We search 12 crystals that contain gallium for a minimum direct gap of 0.978 eV, allowing a deviation of 0.100 eV. The calculations, one candidate at a time, use LDA in ABINIT 10.8.3. From earlier calculations we know the volume per atom of each candidate, and these values are collected in the table that follows.

```
candidate  structure  volume per atom (Å³)
ScGaIn2N4       R-3m                  11.1
GaIn3P4        P-4m2                  23.3
AlGa2Sb3        P3m1                  27.9
GaAlN2          R-3m                   8.6
AlGaB2N4        P3m1                   8.2
Ga2InN3         P3m1                  12.3
AlGa2P3         P3m1                  19.7
YAl4GaN6        P3m1                  11.4
Ga2AsP         P-4m2                  20.7
Ga5InN6         P3m1                  11.7
GaAlN2            Pm                  10.6
AlGa2As3        P3m1                  22.1
```

The choice of candidates is guided by earlier results for crystals that contain gallium, in which a larger volume per atom mostly comes with a smaller minimum direct gap. The calculation for ScGaIn2N4, our first candidate, yields 1.548 eV. Too high. A crystal with a larger volume per atom should bring us closer, so we try Ga2InN3 with 12.3 Å³, which gives 0.653 eV. A straight line through the last two results puts the target at a volume per atom of about 11.9 Å³. Of the candidates left, Ga5InN6 is closest, at 11.7 Å³. It gives 1.011 eV. This is the crystal we wanted, found after three runs.